## Which of the films with (001) faces that contain tantalum has the wanted density of states near the Fermi level

Goal: among 13 films with (001) faces that contain tantalum, find one whose density of states near the Fermi level is 0.98 states/eV per atom within 0.03 states/eV per atom. Method: PBEsol calculations in Quantum ESPRESSO 7.5, one candidate after another.

The following table gives the mean nearest-neighbour distance of the candidates, taken from earlier calculations.

| candidate | crystal structure | film | mean nearest-neighbour distance (Å) |
|---|---|---|---|
| TaB(001) | – | 8 Å, Ta at the surface | 2.07 |
| Ta2Mo5(001) | I4/mmm | 11.1 Å | 2.69 |
| ZrTaC2(001) | – | 9 Å, Zr at the surface | 2.21 |
| HfTa2Si6(001) | C222 | 13.3 Å | 2.58 |
| Ta3W2B5(001) | – | 8 Å, W at the surface | 2.05 |
| Ta2MoSi6(001) | C222 | 13.1 Å | 2.54 |
| Hf2Ta3C5(001) | – | 11 Å, Hf at the surface | 2.20 |
| Ta3Nb2C5(001) | – | 11 Å, Nb at the surface | 2.17 |
| Ta3V2C5(001) | – | 11 Å, V at the surface | 2.10 |
| TaNbC2(001) | – | 9 Å, Nb at the surface | 2.13 |
| Ta(001) | bcc | 14.8 Å | 2.79 |
| Ta2WSi6(001) | C222 | 13.0 Å | 2.54 |
| TaW2(001) | Fmmm | 20.3 Å | 2.72 |

The choice is guided by earlier results for films with (001) faces that contain tantalum. In these, the crystals with a larger mean nearest-neighbour distance mostly also have a higher density of states near the Fermi level.

First, Ta3V2C5(001) is calculated. The result is a density of states near the Fermi level of 0.46 states/eV per atom. The value is short of the target, so a crystal with a larger mean nearest-neighbour distance comes next. For Ta2MoSi6(001), with 2.54 Å, the result is 0.60 states/eV per atom. The result is below the target. The next choice is a crystal with a larger mean nearest-neighbour distance: Ta(001), at 2.79 Å. It gives 0.97 states/eV per atom. No further crystals need to be checked, because this result is within the tolerance. This crystal is the one that was looked for.